Finding a set Debye temperature among crystals of space group P4mm

Task: among 10 crystals of space group P4mm, find one with a Debye temperature of 376.6 K, within 10.0 K. Method: SevenNet-0. Program: SevenNet 0.13.0. One candidate per run.

Table: mean nearest-neighbour distance for each candidate, from earlier calculations.

```
candidate,mean nearest-neighbour distance (Å)
Sr2ZrPbO6,2.209
Al3CoNiPt,2.520
TiTaCo9Mo,2.531
Co2Cu4PdPt,2.528
Mn2Fe2Co3Pt7,2.643
MnFeCo2,2.401
MoTeO6,1.867
TaAlCoIr,2.536
HfW2MoN2,2.136
FeCo2Pd,2.476
```

The choice uses a trend seen before in crystals of space group P4mm. Crystals of this kind with a larger mean nearest-neighbour distance mostly have a lower Debye temperature.

1. Run 1 is for MnFeCo2. It gives 511.7 K.
2. Above the target. Next candidate: Mn2Fe2Co3Pt7, with a larger mean nearest-neighbour distance of 2.643 Å. Result: 250.8 K.
3. A straight line through the last two results puts the target at a mean nearest-neighbour distance of about 2.526 Å. Of the candidates left, Co2Cu4PdPt comes nearest with 2.528 Å, and it gives 291.1 K.
4. Below the target. Next candidate: FeCo2Pd, with a smaller mean nearest-neighbour distance of 2.476 Å. Result: 347.8 K.

Status after four runs: no crystal found. The wanted mean nearest-neighbour distance lies between 2.401 Å and 2.476 Å, according to the data and the search rule. No candidate left to try has a mean nearest-neighbour distance in this window. The closest result came from FeCo2Pd (347.8 K).